Which of the crystals of three elements meets the maximum zone-centre phonon frequency without LO shift requirement

We calculate the maximum zone-centre phonon frequency without LO shift of 9 crystals of three elements one by one with PET-OMat-S in UPET until one lands within 7 cm⁻¹ of 202 cm⁻¹. We already know the mean nearest-neighbour distance of each candidate from earlier calculations, listed here.

| candidate | structure | mean nearest-neighbour distance (Å) |
|---|---|---|
| NiIrGe | Pmn2_1 | 2.460 |
| VZn2Au | P4/mmm | 2.727 |
| RuSiS4 | Cmmm | 2.311 |
| Ca2ZnPt | Amm2 | 2.830 |
| Ti4Al7Pt | Pmmm | 2.769 |
| CuPd3Sn4 | P-3m1 | 2.721 |
| NiIrRu2 | Pmm2 | 2.609 |
| HfTa3Si4 | Pmm2 | 2.670 |
| Al3CuRu2 | Cmmm | 2.555 |

Earlier results show a trend within crystals of three elements. A larger mean nearest-neighbour distance mostly comes with a lower maximum zone-centre phonon frequency without LO shift, which points to the next candidate.

We start with Ti4Al7Pt, which gives 351 cm⁻¹. Above target. Next comes Ca2ZnPt, with a larger mean nearest-neighbour distance (2.830 Å), and the result is 202 cm⁻¹. That result matches the target within the tolerance, and this crystal is the one the search looks for.